This section determines the biaxial strain in the (001) plane at which the density of Sc2Nb2CuAu (Cm) reaches 8.421 g/cm³, within 0.009 g/cm³, using PET-OMAD-S calculations in UPET 0.3.1. Calculations are available only at the settings -1.5, -0.75, 0, +0.75 and +1.5 %.

A first calculation at 0 % yields 8.354 g/cm³. Physical reasoning fixes the next step. The present value is too low, and stretching a crystal usually lowers its density, so the search continues with -1.5 %, giving 8.440 g/cm³. As -1.5 % and 0 % give results on either side of the target, the next setting is -0.75 %. It yields 8.396 g/cm³. The search ends without a setting that satisfies the tolerance. The results for -1.5 % and -0.75 %, adjacent among the available settings, bracket the target of 8.421 g/cm³ without falling within the tolerance of it. The closest result is 8.440 g/cm³, obtained with -1.5 %. A straight line between the two results meets the target near -1.18 %.